Goal: a maximum gap near the Fermi level of 0.23 eV, within 0.01 eV, among 8 point defects in crystals that contain selenium. One candidate per run, calculated with PBE+D3(BJ) in Quantum ESPRESSO. Each candidate's distance to the site's neighbours, as obtained in earlier calculations, is given here.

| candidate | crystal structure | defect | mean distance to neighbours (Å) |
|---|---|---|---|
| In2SeS | R3m | 25% Cl | 2.734 |
| Sn2Se3S | P2/m | Br-doped, cell of 24 atoms | 2.912 |
| SnSeS | P-3m1 | I-doped, cell of 24 atoms | 3.039 |
| Al4TeSeS2 | P3m1 | 25% Zn | 2.334 |
| SbSeI | Pnma | Br-doped, cell of 24 atoms | 2.965 |
| Bi2Se3 | R-3m | 16.7% As | 2.797 |
| Sb2Te2Se | – | 25% As, sheet | 2.972 |
| Bi2TeSe2 | R-3m | 12.5% As | 2.865 |

Among point defects in crystals that contain selenium, earlier results show that a larger distance to the site's neighbours mostly goes with a larger maximum gap near the Fermi level. This guides the choice of candidates.

Starting with I-doped SnSeS, the result is 0.71 eV. The result lies above the target, so the search moves to a smaller distance to the site's neighbours. In2SeS with 25% Cl, at 2.734 Å, gives 0.48 eV. A straight line through the last two results puts the target at a distance to the site's neighbours of about 2.402 Å. Of the remaining candidates, Al4TeSeS2 with 25% Zn comes nearest (2.334 Å) and gives 0.23 eV. This crystal is the one sought, and the search ends.